We look for a crystal among 13 films with (001) faces whose ionisation energy is 6.8 eV, to within 0.2 eV. Candidates are calculated one by one with PBE in VASP 6.6.1.

The table below lists the band gap of each candidate, taken from earlier calculations.

```
candidate       crystal structure                    film  band gap (eV)
BaMgAg2O4(001)                  –  9 Å, Mg at the surface          0.553
CaO(001)                rock salt                   4.8 Å          2.571
Ag2SO4(001)                  Fddd                   6.1 Å          1.714
NaSb(001)                  P2_1/c                   5.6 Å          1.176
TaAlO4(001)                  P2/c                   9.9 Å          2.966
WPbO4(001)                 I4_1/a                   9.2 Å          3.252
Ba2MnO3(001)                 C2/c                  19.0 Å          0.583
ZnO(001)                rock salt                  13.0 Å          0.674
SrCaSi(001)                  Pnma                   9.1 Å          0.255
Cd2P3Cl(001)                 C2/c                   3.8 Å          1.608
LuN(001)                rock salt                   7.1 Å          0.409
CO2(001)                 P4_12_12                   9.9 Å          5.546
Hf2S3O(001)                  P2_1                  19.7 Å          1.383
```

Earlier results for films with (001) faces show that those with a larger band gap mostly have a higher ionisation energy. This guides the choice of the next candidate. We start with NaSb(001). Its ionisation energy is 3.6 eV. Too low. Moving to a larger band gap, the search takes WPbO4(001), at 3.252 eV, which returns 7.3 eV. From a linear estimate based on the last two results, the target should lie at a band gap of roughly 2.971 eV. We take TaAlO4(001), whose band gap of 2.966 eV is nearest, and get 6.8 eV. So this is the crystal that was looked for, and no further candidates need to be checked.